This memo tracks a search: for Y2FeCo3B4 (C222), what strain along [001] under uniaxial stress brings the mean nearest-neighbour distance to 2.1541 Å within 0.0004 Å? Each run uses PBEsol in VASP. The choice is restricted to the settings we can actually run, which are 0, +1.2, +2.4 and +3.6 %.

We start at +3.6 % and get 2.1602 Å. So far the result is too high. We know that stretching a crystal usually moves its atoms apart, so that points to +1.2 % as the next setting. It gives 2.1544 Å. Close enough to the target of 2.1541 Å, so we are done after two runs.